Adjustment of pressure for a prescribed lattice parameter c of MoTeO6 (P4/mmm)

For MoTeO6 (P4/mmm), the pressure is to be found at which the lattice parameter c equals 7.52 Å to within 0.01 Å. The question is answered by calculations with PBEsol, using Quantum ESPRESSO 7.5. No settings other than 0, 1.5, 3 and 6 GPa were considered in the calculations.

The first run, at 1.5 GPa, gives 7.57 Å. The next run used 3 GPa, which gave 7.55 Å. This setting was chosen on the side indicated by physics, since pressure usually shortens the lattice parameters and the preceding value was too high.

A straight line through the last two runs reaches the target at about 5.2 GPa. The nearest available setting is 6 GPa, which gives 7.51 Å. This value lies within the tolerance, so the search was concluded after three runs.